Among 12 crystals that contain iodine, the search looks for a bulk modulus of 28.81 GPa, allowing 1.00 GPa. Each candidate is calculated separately with PET-MAD-S 1.6 in UPET.

Each candidate has a formation energy from earlier calculations. These are listed below.

| candidate | formation energy (eV/atom) |
|---|---|
| MgAlSe2I (P2/m) | -0.885 |
| Cu3I2Br (Cm) | -0.341 |
| Cs2IBr (P4/mmm) | -2.016 |
| CsSr2AsI2 (P-6m2) | -1.696 |
| Na6ICl5 (Cmmm) | -1.990 |
| KTlI2 (P-3m1) | -1.349 |
| KNaI2 (R-3m) | -1.718 |
| KPbIBrCl (Pmmm) | -1.444 |
| CsPbI3 (Pnma) | -1.363 |
| LiCuIBr (R3m) | -0.956 |
| In4AgAu3I4N4 (C2) | 0.097 |
| Cs4Au4I3Br9 (Amm2) | -1.120 |

The choice of the next candidate follows a trend from earlier results for crystals that contain iodine: where the formation energy is higher, the bulk modulus is mostly higher as well.

The calculation for Cs4Au4I3Br9 comes first and yields 15.04 GPa.

Too low. A crystal with a higher formation energy is chosen, Cu3I2Br (-0.341 eV/atom), and gives 47.96 GPa.

A straight line through the last two results puts the target at a formation energy of about -0.794 eV/atom. Of the remaining candidates, MgAlSe2I comes nearest (-0.885 eV/atom) and gives 33.74 GPa.

A straight line through the two latest results gives a formation energy of about -1.074 eV/atom. LiCuIBr comes nearest with -0.956 eV/atom, and its result is 28.88 GPa.

With this result inside the tolerance, the crystal is identified and the search is complete after four runs.